Target: a density of 21.66 g/cm³ for Pt (fcc), within 0.01 g/cm³. The biaxial strain in the (001) plane is varied in MEAM runs with LAMMPS. Runs are possible only at -0.8, 0, +0.8 and +1.6 %.

At +0.8 %, the first run gives 21.46 g/cm³.

Stretching a crystal usually lowers its density. With the current value too low, the next setting is -0.8 %, which yields 21.66 g/cm³.

The target, 21.66 g/cm³, is reached within tolerance, so the search ends here after two runs.